Calculations with TPSS in VASP were used to find at which pressure the lattice parameter b of Ga2In6Te7S (Amm2) came to 11.77 Å, within 0.02 Å. The calculations could be set up only at the following settings: 0, 1, 2 and 3 GPa.

The first calculation was done at 3 GPa and gave 11.30 Å. At this point the result was too low. It is known that pressure usually shortens the lattice parameters, so the search moved to 1 GPa. This gave 11.58 Å. From the last two runs, a linear estimate placed the target near -0.4 GPa. The closest setting that could be used was 0 GPa, where the value was 11.78 Å. The run at 0 GPa gave 11.78 Å, close enough to 11.77 Å, so no further runs were made. The search took three runs.